## Search over strain along [1-100] under uniaxial stress for a target volume per atom of ScVBr6 (P-31m)

Target: a volume per atom of 29.12 Å³ for ScVBr6 (P-31m), within 0.04 Å³. Parameter: strain along [1-100] under uniaxial stress. Method: rVV10 in VASP. Calculations are available only at the following settings: -2, -1, 0, +1 and +2 %.

The search starts at −1 %, with a result of 29.29 Å³.

Stretching a crystal usually gives it more volume, and the value so far is too high. The next run accordingly uses −2 % and yields 29.10 Å³.

This is within the tolerance, and the search ends.